# Target mean nearest-neighbour distance of BAs (zinc blende) and the pressure that yields it

Calculations with PBEsol in VASP 6.6.1 determine at which pressure the mean nearest-neighbour distance of BAs (zinc blende) comes to 2.029 Å within 0.002 Å. The available settings are limited to 0, 3, 6, 9 and 12 GPa.

We start at 0 GPa and obtain 2.069 Å. We know that pressure usually brings the atoms closer together. As the present value is too high, the search continues with 3 GPa and obtains 2.055 Å. The last two runs define a straight line that meets the target at about 8.6 GPa. We therefore calculate at 9 GPa, the nearest option, which gives 2.030 Å. The result meets the target of 2.029 Å within the tolerance, so the search stops after three runs.

The following table collects every run from this section, in the order of execution.

```
pressure (GPa)  mean nearest-neighbour distance (Å)
0                                             2.069
3                                             2.055
9                                             2.030
```